Locating the biaxial strain in the (11-20) plane at which SiC (P3m1) reached the desired density

Calculations with Tersoff in LAMMPS were made to find at which biaxial strain in the (11-20) plane the density of SiC (P3m1) would come to 3.39 g/cm³, with a tolerance of 0.01 g/cm³. No settings other than -1.5, 0, +1.5 and +3 % could be used for the runs.

At 0 %, the first calculation yielded 3.30 g/cm³. Because stretching a crystal usually lowers its density, and the value up to this point was too low, -1.5 % was taken as the next setting. It yielded 3.39 g/cm³. The result was therefore close enough to the target of 3.39 g/cm³, and no further runs were made.